Dependence of the strain normal to the plane of AuTe2I (Pmma) on the biaxial strain in the (001) plane

A search was made for the biaxial strain in the (001) plane at which the strain normal to the plane of AuTe2I (Pmma) equals -1.11 % to within 0.20 %, using r2SCAN as implemented in VASP. Only the settings -2.4, -1.2, +1.2 and +2.4 % can be examined, as the runs are restricted to these values.

The search begins at +2.4 %, where the value is -2.17 %. Because a crystal that is stretched in a plane usually gets thinner across it, a result that is too low points to the side of the range where +1.2 % lies, and the run at that setting gave -1.11 %. That result falls within the tolerance, which brought the search to an end.